### Finding a crystal with the wanted minimum direct gap among crystals of three elements

Among 13 crystals of three elements, we look for one with a minimum direct gap of 1.6 eV, to within 0.2 eV. Each candidate is calculated in turn, with HSE06 in VASP. The crystal structures had been relaxed beforehand, using r2SCAN.

Here are the candidates with their known mean atomic mass:

```json
[
  {"candidate": "HfRhP", "structure": "half-Heusler", "mean atomic mass (u)": 104.1},
  {"candidate": "LaSO", "structure": "Cmce", "mean atomic mass (u)": 62.3},
  {"candidate": "ScInN2", "structure": "P4/mmm", "mean atomic mass (u)": 46.9},
  {"candidate": "K5Cd2As3", "structure": "I4/mmm", "mean atomic mass (u)": 64.5},
  {"candidate": "ScBN2", "structure": "P3m1", "mean atomic mass (u)": 20.9},
  {"candidate": "ScInO3", "structure": "C2/m", "mean atomic mass (u)": 41.6},
  {"candidate": "KBiS2", "structure": "R-3m", "mean atomic mass (u)": 78.0},
  {"candidate": "MgZn3O4", "structure": "Pmc2_1", "mean atomic mass (u)": 35.6},
  {"candidate": "In5Sb2As3", "structure": "I-4m2", "mean atomic mass (u)": 104.2},
  {"candidate": "LiNbO3", "structure": "R-3", "mean atomic mass (u)": 29.6},
  {"candidate": "MgZnTe2", "structure": "P3m1", "mean atomic mass (u)": 86.2},
  {"candidate": "Al2PN", "structure": "Pmn2_1", "mean atomic mass (u)": 24.7},
  {"candidate": "Al4Sb3P", "structure": "P-43m", "mean atomic mass (u)": 63.0}
]
```

Earlier results for crystals of three elements show that those with a higher mean atomic mass mostly have a smaller minimum direct gap. We use this to guide the choice.

We begin with ScInO3, which gives 4.6 eV.

Above the target, so we choose HfRhP, whose mean atomic mass of 104.1 u is higher, and obtain 1.6 eV.

Close enough to 1.6 eV. This crystal is the one we were after.